**Selection from sheets that contain bismuth by band gap**

Which of 8 sheets that contain bismuth has a band gap of 0.94 eV, within 0.02 eV? To answer this, the band gap was calculated for one candidate at a time with PW91 in SIESTA. The mean nearest-neighbour distance of each candidate, known from earlier calculations, is listed in the following table.

\begin{tabular}{lr}
\hline
candidate & mean nearest-neighbour distance (Å) \\
\hline
GeBi2Te4 & 3.077 \\
Bi2Sb2Te4SeS & 2.963 \\
GaBi2SbTe6 & 2.966 \\
AlBi2SbTe6 & 2.960 \\
Bi2Sb2Te3Se3 & 2.956 \\
NiBi2Te2S2 & 2.796 \\
InBi2SbTe6 & 3.053 \\
ScBi2SbTe6 & 3.003 \\
\hline
\end{tabular}

In earlier results for sheets that contain bismuth, a larger mean nearest-neighbour distance usually came with a larger band gap. Candidates were selected with this in mind. First in line is AlBi2SbTe6, yielding 0.74 eV. Since the value is below the target, the next choice is ScBi2SbTe6, whose mean nearest-neighbour distance is larger at 3.003 Å. The result is 0.95 eV. The search stops with ScBi2SbTe6, which gives 0.95 eV and so meets the target.